# Search among crystals that contain zinc for a target volume per atom

The task is to pick out, from 10 crystals that contain zinc, a crystal whose volume per atom is 19.4 Å³ within 0.7 Å³. Candidates are run one after another with LDA in VASP 6.6.1.

Before starting, the mean atomic mass of each crystal is available, as follows.

```
candidate,structure,mean atomic mass (u)
Zn6SeS5,P3m1,52.6
SrCa3Zn2W2O12,P1,44.9
Li2Zn2AsP,P-4m2,41.8
MgZnO2,P-4m2,30.4
Zn2Cd2TeSe3,R3m,90.0
MgZnCdHgTe4,I-4,114.1
ZnCd3Te2Se2,P3m1,102.0
Zn8Cd2Te3Se4S3,Pm,77.1
ZnSiN2,Ima2,30.4
Zn5CdO6,P3m1,44.6
```

Within crystals that contain zinc, earlier results suggest that a higher mean atomic mass mostly means a larger volume per atom. Candidates picked with that in mind.

First candidate: SrCa3Zn2W2O12, volume per atom 11.5 Å³. Since the last result is too low, tried Zn8Cd2Te3Se4S3 (a higher mean atomic mass, 77.1 u) and got 23.3 Å³. Since the last result is too high, tried Zn6SeS5 (a lower mean atomic mass, 52.6 u) and got 19.2 Å³. Match found: this is the crystal that was looked for. Search closed.